Using VASP 6.6.1 and r2SCAN+D3(BJ), a series of runs was performed on Ga2S3 (R-3m) to locate the pressure at which its mean nearest-neighbour distance equals 2.360 Å within 0.002 Å. Results can be obtained at 0, 1.5, 3, 4.5 and 6 GPa, but not at intermediate or further settings.

At 0 GPa, the initial calculation yields 2.391 Å. So far the value is too high. It is known that pressure usually brings the atoms closer together. The search therefore continues with 3 GPa, and the result is 2.374 Å. According to a straight line through the last two values, the target should be met at roughly 5.5 GPa. The run at 6 GPa, the nearest setting available, gives 2.359 Å. This value meets the target within the tolerance, and the search is therefore complete.